# How the minimum direct gap of GaTe (R3m) depends on number of layers: status of the search

My target is a minimum direct gap of 2.41 eV for GaTe (R3m), with a tolerance of 0.06 eV. I vary the number of layers and calculate each setting with r2SCAN+D3(BJ) in GPAW 26.7.0. For the structures I used geometries previously relaxed with PBE+D3(BJ). I have set up calculations at 1, 2, 3 and 4 layers only. Settings between these values are not possible.

I started at 2 layers, which gives 1.71 eV. That is too low, but from one run I cannot yet say which way the setting should change. A second run at 1 layer gives 2.38 eV. This result lies within the tolerance, and I ended the search at this point.